## Finding the biaxial strain in the (001) plane that gives LiAl (Fd-3m) the in-plane stress we want

We want the biaxial strain in the (001) plane at which the in-plane stress of LiAl (Fd-3m) reaches 0.679 GPa, within 0.100 GPa, and we find it with PBEsol calculations in VASP 6.6.1. The runs are limited to -1.5, -0.75, +0.75 and +1.5 %, and nothing in between.

At -1.5 %, our first calculation gives -1.166 GPa. Right now we are too low. Here the physics helps: more stretching needs more tensile stress. That points us to -0.75 %, which gives -0.520 GPa. We take a linear estimate through the last two runs: about +0.64 %. The nearest available setting, +0.75 %, gives 0.478 GPa. The last step helps but doesn't reach the target, so we continue to +1.5 %. That gives 0.961 GPa. The results for the neighbouring settings +0.75 % and +1.5 % straddle 0.679 GPa, but neither comes within the tolerance. +0.75 % is the closer of the two and gives 0.478 GPa. Joining the two results with a straight line, we reach 0.679 GPa at about +1.06 %.